### Screening crystals of two elements for density

We seek, among 8 crystals of two elements, a crystal whose density is 10.1 g/cm³ to within 0.2 g/cm³. Each candidate is calculated in turn using WC in SIESTA. For all candidates, the mean atomic mass is available beforehand:

```json
[
  {"candidate": "Ti3Ag", "structure": "Pm-3n", "mean atomic mass (u)": 62.87},
  {"candidate": "Ti3Cu", "structure": "Pm-3n", "mean atomic mass (u)": 51.79},
  {"candidate": "MgAl3", "structure": "Cmmm", "mean atomic mass (u)": 26.31},
  {"candidate": "ZrSi", "structure": "Cmmm", "mean atomic mass (u)": 59.65},
  {"candidate": "MnCo", "structure": "WC type", "mean atomic mass (u)": 56.94},
  {"candidate": "FePd", "structure": "P4/mmm", "mean atomic mass (u)": 81.13},
  {"candidate": "NiCu", "structure": "P4/mmm", "mean atomic mass (u)": 61.12},
  {"candidate": "AlCu", "structure": "R-3m", "mean atomic mass (u)": 45.26}
]
```

Earlier results for crystals of two elements show that those with a higher mean atomic mass mostly have a higher density. This guides the choice of the next candidate. The first run concerns Ti3Ag and gives 6.4 g/cm³. The result is below target, so a higher mean atomic mass is called for. FePd has 81.13 u and comes out at 10.1 g/cm³. The condition is satisfied, and the search is complete after two runs.